Among 11 crystals of three elements, we look for one with a mean nearest-neighbour distance within 0.04 Å of 2.80 Å. Calculations with SevenNet-0 in SevenNet 0.13.0 are run for one candidate at a time.

For all candidates, the mean atomic mass is known in advance:

```
candidate          mean atomic mass (u)
CdSO4 (Cmcm)                      34.74
LiRh2As (Heusler)                 71.92
CaBe2Ge2 (P4/nmm)                 40.67
ScIn3O6 (R-3)                     48.54
Na4TaO4 (I4/m)                    37.43
Si3Ge3N8 (C2)                     29.59
TaNb5C6 (P-6)                     59.80
Si3GeO8 (P-4m2)                   23.74
Ga3AlAs4 (P3m1)                   66.98
TiTaCo6 (P4/mmm)                  72.80
Cd4Te3Se (Cm)                    113.93
```

In crystals of three elements, as earlier results show, the mean nearest-neighbour distance is mostly larger where the mean atomic mass is higher. This points to which candidate to take.

1. The first candidate is Na4TaO4, with a mean nearest-neighbour distance of 2.11 Å.
2. To bring the value up, we pick a crystal whose mean atomic mass is higher: TiTaCo6, at 72.80 u. The result is 2.54 Å.
3. The value falls short of the target, which points to a crystal with a higher mean atomic mass. Cd4Te3Se has 113.93 u, and its calculation gives 2.79 Å.

No further crystals need to be checked, since this one is within the tolerance of the target.